We search among 9 crystals that contain magnesium for one with an effective electron mass of 0.438 mₑ within 0.010 mₑ, computing one candidate at a time with vdW-DF-cx in SIESTA 5.4.2. The structures come from a prior relaxation with PBE.

We take the minimum direct gap of each candidate from earlier calculations and collect it in the table below.

| candidate | structure | minimum direct gap (eV) |
|---|---|---|
| Mg2SiGeO6 | Cm | 3.1 |
| Mg2Zn2Te3Se | R3m | 1.4 |
| MgZn5O6 | R3 | 1.2 |
| MgTiO3 | R3m | 3.2 |
| LiMg6GaO8 | P4/mmm | 2.8 |
| MgZnO2 | Pm | 1.8 |
| MgZn4CdO6 | Cm | 0.9 |
| Mg4ZnO5 | R-3m | 3.3 |
| MgHfO3 | R3m | 2.7 |

The choice follows a trend seen in earlier results for crystals that contain magnesium. Those with a larger minimum direct gap mostly also have a larger effective electron mass. The first candidate is MgTiO3, and its effective electron mass comes out as 0.450 mₑ. Since the result is too high, we go to a smaller minimum direct gap: LiMg6GaO8, at 2.8 eV, gives 0.432 mₑ. This crystal is the one the search looks for, and the search ends after two runs.